Of 15 crystals of four elements, which reaches a formation energy of -0.7121 eV/atom, within 0.1000 eV/atom? Calculations with r2SCAN in the unnamed plane-wave code answer this, one candidate at a time.

Earlier calculations provide the volume per atom listed below for each candidate.

| candidate | volume per atom (Å³) |
|---|---|
| Ti2Co2MoSi3 (Cmcm) | 13.149 |
| InAg2AuO2 (P2_1/m) | 18.994 |
| ZrRuSiN (R3m) | 14.442 |
| SiGeSn2O8 (Immm) | 10.254 |
| LaYAl2O6 (R32) | 10.546 |
| Al6CoNiRu (Imm2) | 15.449 |
| AlSbAsP (R3m) | 26.847 |
| HfTiWC2 (R3m) | 12.514 |
| Pb8Te4SeS3 (I4/mmm) | 31.402 |
| Ti4InSnC2 (P-6m2) | 14.944 |
| Zn2Cd4PdPt (Pmm2) | 17.259 |
| GaAgSnS4 (I-4) | 24.281 |
| Ti2Pd3MoGe3 (Amm2) | 15.406 |
| Ti2NbRu4W (Pmmm) | 14.786 |
| MgTaNbO6 (P-42_1m) | 11.400 |

Within crystals of four elements, earlier results show volume per atom and formation energy mostly rising together, a larger volume per atom with a higher formation energy. This guides the search.

1. The first candidate is SiGeSn2O8, with a formation energy of -2.0101 eV/atom.
2. The value falls short of the target, so the next candidate has a larger volume per atom. Zn2Cd4PdPt, at 17.259 Å³, gives -0.2226 eV/atom.
3. Drawing a straight line through the two most recent results points to a volume per atom of roughly 15.341 Å³. Among the candidates left, Ti2Pd3MoGe3 lies closest, at 15.406 Å³, and its calculation returned -0.5112 eV/atom.
4. The last two results, joined by a straight line, suggest a volume per atom of about 14.116 Å³. The nearest candidate still available is ZrRuSiN at 14.442 Å³. It gives -0.5339 eV/atom.
5. This is too high, so the next candidate has a smaller volume per atom: Ti2Co2MoSi3, with 13.149 Å³. It gives -0.6710 eV/atom.

That is close enough to the target, and this crystal is the one looked for.